Using PET-OMAD-S in UPET, we search for the biaxial strain in the (001) plane at which the mean nearest-neighbour distance of Sr2ZnS3 (Pnma) equals 2.5440 Å to within 0.0020 Å. In answering this, we are restricted to the settings at which a run can be made, namely -2.4, -1.2, 0, +1.2 and +2.4 %.

The search opens with a run at 0 %, which gives 2.5366 Å. We know that stretching a crystal usually moves its atoms apart. With the current value too low, this points us toward +2.4 %, and the run there gives 2.5538 Å. By a linear estimate from the last two runs, the target should lie at about +1.0 %. The run at +1.2 %, the nearest setting available, gives 2.5454 Å. This meets the target of 2.5440 Å within the tolerance, which brings the search to an end.